The pressure at which Co2Ni2RuSi10 (R3m) has a lattice parameter a of 3.7708 Å (tolerance 0.0020 Å) is determined from a series of PET-OMAD-S calculations with UPET. Calculations are available only at 0, 1.5, 3 and 4.5 GPa.

Run 1: 0 GPa, result 3.7805 Å. The result is too high. The next setting, 3 GPa, was taken on the side indicated by the fact that pressure usually shortens the lattice parameters. It gave 3.7596 Å. A straight line through the last two results puts the target near 1.4 GPa. At 1.5 GPa, the nearest setting available, the value is 3.7698 Å. This meets the target within the tolerance. No further runs were made.